PET-MAD-S 1.6 calculations in UPET, one candidate at a time, seek a change in volume per atom of 1.21 % (within 0.10 %) among 12 point defects in crystals that contain mercury. For each candidate, the distance to the site's neighbours from earlier calculations is as follows.

\begin{tabular}{lrrr}
\hline
candidate & crystal structure & defect & mean distance to neighbours (Å) \\
\hline
Li4HgRh2Si & R3m & Ge-doped, cell of 32 atoms & 2.568 \\
Cd3HgSe4 & P3m1 & Ga-doped, cell of 32 atoms & 2.484 \\
HgSe & zinc blende & Al-doped, cell of 32 atoms & 2.441 \\
CaHgGeSb2 & P-6m2 & Na-doped, cell of 30 atoms & 3.613 \\
Ga2HgTe4 & I-4 & Ge-doped, cell of 35 atoms & 2.639 \\
Cd2Hg2SeS3 & R3m & Sb-doped, cell of 32 atoms & 2.708 \\
CdHgS2 & Cm & 25\% Bi & 2.720 \\
Cu2HgSnS4 & I-42m & Ga-doped, cell of 32 atoms & 2.299 \\
CaHgBi & half-Heusler & Cd-doped, cell of 24 atoms & 3.119 \\
Zn4HgS5 & R3m & 6.67\% Cl & 2.596 \\
Cd7HgTe2Se6 & Amm2 & As-doped, cell of 32 atoms & 2.563 \\
GaCuHg2S4 & I-4 & Al-doped, cell of 32 atoms & 2.318 \\
\hline
\end{tabular}

In earlier results for point defects in crystals that contain mercury, the change in volume per atom is mostly larger where the distance to the site's neighbours is larger. Candidates are chosen accordingly.

1. For CdHgS2 with 25% Bi, the first candidate, the change in volume per atom is 1.66 %.
2. To bring the value down, Zn4HgS5 with 6.67% Cl with a smaller distance to the site's neighbours (2.596 Å) is calculated next: 1.16 %.

With the result inside the tolerance of the target, this crystal is the one sought. The search took two runs.